This section determines the thickness of a film with (11-20) faces at which Ti2NO (R-3m) has a mean nearest-neighbour distance of 1.976 Å, to within 0.003 Å, using SevenNet-l3i5 calculations in SevenNet. I could run the calculations only at the following settings: 4.5, 6, 7.5 and 9 Å.

The starting point was 9 Å, where the value came out as 2.028 Å. At the extreme setting used first, the result came out too high. This left settings on one side only, and the following run, at 7.5 Å, gave 2.016 Å. The change was in the right direction but too small. A run at 6 Å gave 1.991 Å. The last step went the right way but not far enough, so I continued to 4.5 Å, which gave 1.977 Å. Since this value lies within the tolerance, no further runs were needed, and the search took four runs in total.